**Which of the crystals that contain lead reaches a wanted transverse speed of sound**

The question is which of 13 crystals that contain lead reaches a transverse speed of sound of 2.8 km/s, within 0.1 km/s. I compute the candidates one by one with r2SCAN in VASP.

The table gives the mean nearest-neighbour distance of each candidate, taken from earlier calculations.

| candidate | structure | mean nearest-neighbour distance (Å) |
|---|---|---|
| HgPbTe2 | P4/mmm | 3.16 |
| TaAlPb2O6 | P4/mmm | 2.09 |
| GePbSe2 | P4/mmm | 2.96 |
| AuPb | NiAs type | 2.91 |
| Ca6SnPbO2 | Fm-3m | 2.62 |
| CdPbP2 | I-42d | 2.59 |
| Ti2SnPbO6 | I4mm | 1.97 |
| SnPbO3 | R-3 | 2.11 |
| PtPb | NiAs type | 2.81 |
| PbSbAsO6 | P312 | 1.95 |
| CsPbI3 | Pnma | 3.34 |
| RhPb | P6/mmm | 2.79 |
| Ca3PbF8 | Pm-3m | 2.40 |

Among crystals that contain lead, those with a larger mean nearest-neighbour distance have mostly shown a lower transverse speed of sound in earlier results. I relied on this when selecting candidates.

Starting with Ti2SnPbO6, I obtain a transverse speed of sound of 2.6 km/s.

The last result falls short, so I turn to PbSbAsO6, whose mean nearest-neighbour distance of 1.95 Å is smaller. This gives 2.8 km/s.

With this result, the search is complete. This is the crystal I was after.